Runs with r2SCAN in GPAW 26.7.0 are used to determine the pressure at which TlPbI2Br (Pmmm) has a mean nearest-neighbour distance of 3.18 Å, within 0.01 Å. Calculations are available only at 0, 0.5, 1, 1.5 and 2 GPa.

A first run at 0 GPa yields 3.26 Å.

At this stage the result is too high. It is known that pressure usually brings the atoms closer together, so the search moved to 1 GPa, which gave 3.22 Å.

A straight line through the last two runs reaches the target at about 2.00 GPa. The nearest available setting is 2 GPa, which gives 3.18 Å.

The result is within the tolerance, and no further runs are needed.

Below is the full set of runs, listed in the order performed.

| pressure (GPa) | mean nearest-neighbour distance (Å) |
|---|---|
| 0 | 3.26 |
| 1 | 3.22 |
| 2 | 3.18 |